This search targets a volume per atom of 16.94 Å³, within 0.02 Å³, for Ti (hcp). The variable is the biaxial strain in the (0001) plane, and PBEsol calculations in VASP supply each value. Runs are available at 0, +0.8, +1.6 and +2.4 % and at no other settings.

Starting at 0 %, we find 16.63 Å³. The current result is too low, and stretching a crystal usually gives it more volume. The next run therefore uses +0.8 % and yields 16.78 Å³. A straight line through the last two runs reaches the target at about +1.65 %. The nearest available setting is +1.6 %, and it gives 16.94 Å³. With this result inside the tolerance, the search concludes.